Volume per atom of TaPbSe2 (P-6m2) as a function of strain along [11-20] under uniaxial stress

Calculations with r2SCAN, carried out in the unnamed code, are used to find the strain along [11-20] under uniaxial stress that brings the volume per atom of TaPbSe2 (P-6m2) to 24.36 Å³, within 0.02 Å³. Calculations are available only at the following settings: -3, -2, -1 and 0 %.

The first run, at 0 %, gives 24.48 Å³. Given that stretching a crystal usually gives it more volume, and that the present result is too high, the search continues with -2 %. The value there is 24.20 Å³. A straight line through the last two runs reaches the target at about -0.9 %. The nearest available setting is -1 %, which gives 24.35 Å³. With that, the result lies within the tolerance, and the search stops after three runs.